Let's find which biaxial strain in the (001) plane brings the volume per atom of Bi2Sb2P3I3 (Cm) to 30.489 Å³, within 0.020 Å³. The calculations use PBE+D3(BJ) in GPAW 26.7.0. We can only run the calculation at a fixed set of settings, namely -1, -0.5, 0, +0.5 and +1 %.

At +1 %, the first calculation comes out at 30.571 Å³.

The current value is too high. It is known that stretching a crystal usually gives it more volume. Following that, the next setting is +0.5 %, with a result of 30.486 Å³. So the result falls within the tolerance, and the search is finished after two runs.